Which of these 12 crystals that contain niobium has a formation energy of -1.20 eV/atom, within 0.10 eV/atom? We'll check them one by one, using LDA in SIESTA.

Here is what earlier calculations give for the mean nearest-neighbour distance of each candidate.

| candidate | structure | mean nearest-neighbour distance (Å) |
|---|---|---|
| HfNbO4 | I4_1/amd | 2.1399 |
| Hf2NbVO8 | Cmm2 | 1.9834 |
| Nb3WO8 | Cmmm | 1.9855 |
| TaNb3Bi2As2 | Pmm2 | 2.6822 |
| TaNb3 | Fm-3m | 2.8171 |
| Ta3Nb4N7 | C2/m | 2.1561 |
| TaNbW2Si8 | P-1 | 2.6168 |
| Zr2NbGe6 | C222 | 2.6968 |
| TaNbAl6 | C2/m | 2.6794 |
| Ti4NbC2N3 | R3m | 2.1136 |
| NbNi | R-3m | 2.6618 |
| HfNbAlC | P-3m1 | 2.3598 |

Here is a useful trend. Among crystals that contain niobium, when the mean nearest-neighbour distance is larger, the formation energy is mostly higher too. Earlier results show this. We follow it.

We start with NbNi. Its formation energy comes out at 0.16 eV/atom. That's above the target. We go for a smaller mean nearest-neighbour distance: HfNbAlC, with 2.3598 Å. Result: -0.68 eV/atom. The straight line through the last two results hits the target near 2.1728 Å in mean nearest-neighbour distance. Of the crystals left, Ta3Nb4N7 is nearest, with 2.1561 Å. It comes out at -1.60 eV/atom. Here is where the search stands after three runs. Going by the results and the rule that guided us, the crystal we want should have a mean nearest-neighbour distance between 2.1561 Å and 2.3598 Å. No candidate left to try sits in that window. The closest result was for Ta3Nb4N7, with -1.60 eV/atom.